Using PBE in FLEUR, we looked for the pressure at which the minimum direct gap of BaSn2PbO6 (Pmm2) equals 1.304 eV to within 0.060 eV. The calculations can only be carried out at 0, 4, 8 and 16 GPa, so the answer has to come from among these settings.

The first run, at 8 GPa, gives 1.991 eV. Because the result is too high and the trend is not yet known, a second calculation follows at 0 GPa, with 1.317 eV. That is close enough to the target of 1.304 eV, and no further runs are needed.